**Finding the pressure that gives CS2 (rutile) the right band gap**

This search looks for the pressure that brings the band gap of CS2 (rutile) to 3.98 eV, to within 0.05 eV, using HSE06+D3 in VASP. Runs are available at 0, 0.5, 1 and 2 GPa and at no other settings.

To begin with, a run at 1 GPa gives 3.67 eV. Since the value is too low and the direction is not yet known, a second run is made at 0.5 GPa. It yields 3.84 eV. A linear estimate from the last two runs points to roughly 0.09 GPa, so the next run uses the nearest available setting, 0 GPa, and yields 4.07 eV. No available setting delivers the target of 3.98 eV within the tolerance. It lies between the results of the neighbouring settings 0 GPa and 0.5 GPa, of which 0 GPa is closer at 4.07 eV. Drawing a straight line between those two results suggests the target would be met at around 0.20 GPa.